### Search for the biaxial strain in the (001) plane that sets the mean nearest-neighbour distance of ZrHf3O8 (P-42m)

For ZrHf3O8 (P-42m), the biaxial strain in the (001) plane is sought at which the mean nearest-neighbour distance equals 2.0716 Å to within 0.0010 Å. Each run uses PBE in CP2K. Calculations are available only at -1, 0, +1 and +2 %.

The search begins at 0 %, with a result of 2.0523 Å.

The value so far is too low. Since stretching a crystal usually moves its atoms apart, the next setting is +2 %, which gives 2.0716 Å.

This meets the target of 2.0716 Å within the tolerance, and no further runs are needed.